The task: find one of 15 crystals of two elements whose transverse speed of sound is 2.544 km/s, within 0.100 km/s. We calculate candidates one by one with SevenNet-0 in SevenNet 0.13.0.

The mean atomic mass needs no new calculation. The table shows it for each candidate.

| candidate | mean atomic mass (u) |
|---|---|
| Pd3Sb4 (C2/m) | 115 |
| Zr2V (P-6m2) | 78 |
| FeNi2 (I4/mmm) | 58 |
| Nb2Mn (P-3m1) | 80 |
| Ga2Au (antifluorite) | 112 |
| Mg3P2 (P-3m1) | 27 |
| Ni2Mo (P6_3/mmc) | 71 |
| Mg2Pb (antifluorite) | 85 |
| SiO2 (P3_221) | 20 |
| NiPt (P4/mmm) | 127 |
| WN (NiAs type) | 99 |
| V3Sb7 (Im-3m) | 101 |
| LaY (P3m1) | 114 |
| Si3Ge (P-4m2) | 39 |
| NaBi2 (cubic Laves) | 147 |

The choice follows a trend from earlier results for crystals of two elements: a higher mean atomic mass mostly comes with a lower transverse speed of sound.

1. The search begins with Ga2Au, at a transverse speed of sound of 1.004 km/s.
2. Too low. FeNi2 has a lower mean atomic mass, 58 u. Its result is 2.233 km/s.
3. We draw a straight line through the last two points. It predicts the target near a mean atomic mass of 44 u. The closest remaining candidate is Si3Ge (39 u). Its result is 3.630 km/s.

We stop the search after three runs. The results and the rule behind the search say that the wanted crystal should have a mean atomic mass between 39 u and 58 u. None of the untried candidates lies there. Among the crystals tried, FeNi2 comes closest, at 2.233 km/s.